The aim was to find, among 9 crystals of space group Cm, one whose effective hole mass is 0.13 mₑ to within 0.03 mₑ. I used PBE in VASP and calculated one candidate at a time.

The following table shows, for every candidate, the band gap known from earlier calculations.

```
candidate     band gap (eV)
RbNaAu6S4              1.06
SiGe2PbS5              0.62
Mg5CdTe3Se2S           1.39
Zn3CdTe2SeS            0.66
Al8In2Sb5P5            0.53
Si5Ge6Sn               0.29
Ca2Mg4Bi3P             0.46
In4Te2SeS              0.46
TaNbS5                 0.60
```

Among crystals of space group Cm, earlier results show that those with a larger band gap mostly have a larger effective hole mass. I used this to guide the choice.

My first calculation was for In4Te2SeS. The result is 0.31 mₑ.

The result lies above the target, so the next candidate was Si5Ge6Sn, with a smaller band gap of 0.29 eV. Its result is 0.10 mₑ.

This meets the target: Si5Ge6Sn gives 0.10 mₑ, after two runs in all.